At which biaxial strain in the (001) plane does the volume per atom of TiPdPt2Si4 (Pm) reach 14.789 Å³, within 0.040 Å³? Calculations with PET-OMat-S in UPET answer this. Runs can be made at -4.5, -3, -1.5 and 0 % only.

The search starts at -1.5 %. This gives 15.134 Å³. So far the value was too high. The search moved to -4.5 % because stretching a crystal usually gives it more volume. This run gave 14.704 Å³. The results at -4.5 % and -1.5 % lie on either side of the target. So -3 % is tried next. It gives 14.911 Å³. Neither -4.5 % nor -3 % gives a result within the tolerance, although the target of 14.789 Å³ lies between them. They are neighbouring settings. The closer value, 14.704 Å³, belongs to -4.5 %. A straight line between the two results reaches the target at about -3.9 %.